# Searching crystals of space group P4mm for a chosen minimum direct gap

Here we look for a crystal with a minimum direct gap of 1.3 eV, within 0.1 eV, among 14 crystals of space group P4mm. One candidate at a time is calculated with r2SCAN+D3(BJ) using VASP. Here is the mean nearest-neighbour distance of every candidate, taken from earlier calculations:

```
candidate  mean nearest-neighbour distance (Å)
Bi2BrClO2                                 2.58
MgSn3O4                                   2.12
ZnSn5O6                                   2.16
MgSnO3                                    2.00
SrSnO2                                    2.25
MgTiS3                                    2.32
MgTiO3                                    1.88
MgHfO3                                    2.00
MgTiSe3                                   2.44
MgGeO3                                    1.85
MgZrO3                                    2.01
MgSn5O6                                   2.15
SnPbO2                                    2.23
ZnCdSn2O4                                 2.13
```

Since earlier results for crystals of space group P4mm show that a larger mean nearest-neighbour distance mostly comes with a smaller minimum direct gap, the mean nearest-neighbour distance gives us a hint about where to look. First on the list is MgGeO3, which gives a minimum direct gap of 3.3 eV. The value lies above the target. A crystal with a larger mean nearest-neighbour distance is therefore next: MgTiS3, whose mean nearest-neighbour distance is 2.32 Å. It gives 1.7 eV. From the last two results, a linear estimate points to a mean nearest-neighbour distance of roughly 2.44 Å. We try MgTiSe3, whose mean nearest-neighbour distance of 2.44 Å is nearest, and obtain 1.3 eV. Here we have found the crystal we wanted, after three runs.